Exercise: at which share of N replaced by As does the lattice parameter a of GaN (wurtzite) reach 3.5714 Å, within 0.0400 Å? We answer this with PBEsol calculations in Quantum ESPRESSO. Consider only 0, 12.5, 50, 87.5 and 100 %, since runs at any other setting are not possible here.

We begin at 0 % and obtain 3.1835 Å. The first value is too low, and it was obtained at an end of the range. Only one direction is left. Setting 12.5 % gives 3.2862 Å. Drawing a straight line through the last two results puts the target near 47 %. The closest setting available is 50 %. It gives 3.5834 Å. Since this agrees with the target 3.5714 Å within the tolerance, the search stops here.